For SrMgSO (R3m) I look for the pressure that brings the change in volume per atom to -14.5 % within 0.5 %. The runs are PET-MAD-S 1.6 calculations done in UPET 0.3.1. I can only run calculations at the following settings: 4, 8, 12 and 16 GPa.

The run at 12 GPa comes first and gives -11.7 %. This lies too high, but from one point I cannot tell which way the setting should move. A second run at 4 GPa gives -4.8 %. A straight line through the last two runs reaches the target at about 15.2 GPa. The nearest setting available is 16 GPa, which gives -14.4 %. This result lies close enough to -14.5 %, and the search ends after three runs.